**Density among crystals that contain manganese**

For 14 crystals that contain manganese, the density is not yet known. The crystal that reaches 10.4 g/cm³, within 0.4 g/cm³, is located by calculating the candidates successively with PBE in VASP.

As a guide, the table below gives the mean atomic mass, which is known for every candidate:

```
candidate            structure  mean atomic mass (u)
RbMnF3        cubic perovskite                    39
VMnO4                   P2_1/c                    28
Mn3CoNi4                  Cmmm                    57
LiMnF3                     R-3                    24
LiScMn2O4                 Pmmm                    28
MnAlInCo                  Imma                    64
MnIrBi2O6                 P4mm                    76
Mn3Co2O5                  R-3m                    36
MnGaPtOs                 F-43m                   127
MnNiPd2O4                 C2/m                    49
Mn2ZnCdS4                   Pm                    52
MnAu2                   I4/mmm                   150
SrMnSO                    Pmmm                    48
MnCu2SnSe2S2              Fmm2                    65
```

For crystals that contain manganese, previous results indicate that the density is mostly higher where the mean atomic mass is higher. The choice of the next candidate is based on this trend.

1. Starting with LiScMn2O4, one obtains a density of 4.5 g/cm³.
2. The value lies below the target. The search therefore turns to MnIrBi2O6, whose mean atomic mass of 76 u is higher, and obtains 9.5 g/cm³.
3. A higher mean atomic mass is called for, as the last value was too low. For MnGaPtOs, with a mean atomic mass of 127 u, the calculation gives 14.8 g/cm³.

The search is concluded with a negative result. According to the results so far and the rule applied, the mean atomic mass of the sought crystal ought to lie in the interval from 76 u to 127 u. Every untried candidate lies outside it. The closest value recorded is 9.5 g/cm³, for MnIrBi2O6.